Among 11 crystals that contain cobalt, a crystal with a mean nearest-neighbour distance of 2.4999 Å ± 0.0200 Å is sought. Candidates are calculated one by one with SevenNet-0 in SevenNet 0.13.0. Candidates and their known mean atomic mass:

```
candidate,structure,mean atomic mass (u)
TaCo2Ir,P4/mmm,122.76
BaSrCoNiO5,Pmmm,46.95
V2CoO4,spinel,32.12
MgCoO3,R-3,26.25
Ba2CoNiO5,P4/mmm,52.48
CoCuSn2,Pnnm,89.97
Co4NiGe,P-6m2,61.18
Ti2Co21B6,Fm-3m,48.21
GaCo,CsCl type,64.33
MnCo6Pt,P4/mmm,75.45
Ti2GaFeCo2,Cmcm,56.53
```

Trend for crystals that contain cobalt from earlier results: higher mean atomic mass, mostly larger mean nearest-neighbour distance. The search follows this trend.

1. V2CoO4 is taken first. Result: 2.0158 Å.
2. Too low. Moving to a higher mean atomic mass, MnCo6Pt (75.45 u) is calculated next and gives 2.5128 Å.

This is within the tolerance of the target, so this crystal is the one sought.